# Selection of a crystal by mean nearest-neighbour distance from crystals of space group P6_3/mmc

The aim was to find which of 11 crystals of space group P6_3/mmc had a mean nearest-neighbour distance of 2.9107 Å, within 0.0400 Å. The mean nearest-neighbour distance was calculated with PET-OMAD-S in UPET 0.3.1, one candidate at a time. For all candidates, the mean atomic mass had been known in advance:

| candidate | mean atomic mass (u) |
|---|---|
| InBC | 45.88 |
| AgSnB | 79.13 |
| NaAuTe | 115.85 |
| BaAgAs | 106.71 |
| Cs3AuTe | 144.66 |
| Al5Co2 | 36.11 |
| ScAgO2 | 46.21 |
| Nb2AsC | 68.19 |
| AlAuO2 | 63.99 |
| Ti2CS | 34.95 |
| BaHgAs | 137.61 |

For crystals of space group P6_3/mmc, earlier results showed that the mean nearest-neighbour distance was mostly larger where the mean atomic mass was higher. The search made use of this.

The search started with BaHgAs, for which the result was 3.0489 Å. A result that high called for a lower mean atomic mass. The next candidate, NaAuTe, with a mean atomic mass of 115.85 u, gave 2.9247 Å. With this result, the crystal that had been sought was found after two runs.